# Finding the pressure that sets the mean nearest-neighbour distance of Al4SbAsN2 (P3m1)

Worked exercise: using PET-OMat-S in UPET, determine the pressure for which the mean nearest-neighbour distance of Al4SbAsN2 (P3m1) equals 2.1172 Å to within 0.0050 Å. The settings at which a run can be made are 0, 5, 10, 15 and 20 GPa, and none besides.

A first calculation at 0 GPa yields 2.1923 Å.
Our value is too high at this stage. Since pressure usually brings the atoms closer together, the next setting to try is 10 GPa, and it gives 2.1408 Å.
The straight line through the last pair of points crosses the target at about 14.6 GPa, so the next run is at 15 GPa, the nearest setting. It yields 2.1191 Å.
This is within the tolerance, so the search stops here.